**Finding the biaxial strain in the (0001) plane at which AlGaSbAs (P3m1) reaches a target mean nearest-neighbour distance**

The aim here is to find the biaxial strain in the (0001) plane at which the mean nearest-neighbour distance of AlGaSbAs (P3m1) equals 2.496 Å to within 0.002 Å. The calculations use PBEsol as implemented in GPAW 26.7.0. Calculations are available only at -2, -1, 0, +1 and +2 %.

Beginning at 0 %, the calculation returns 2.516 Å. So far the value is too high. It is known that stretching a crystal usually moves its atoms apart. The next run accordingly used -1 % and obtained 2.506 Å.

From a linear estimate through the last two points, the target lies at about -2.0 %. The next run therefore uses -2 % and gives 2.496 Å. This lies within the tolerance, and the search ends after three runs.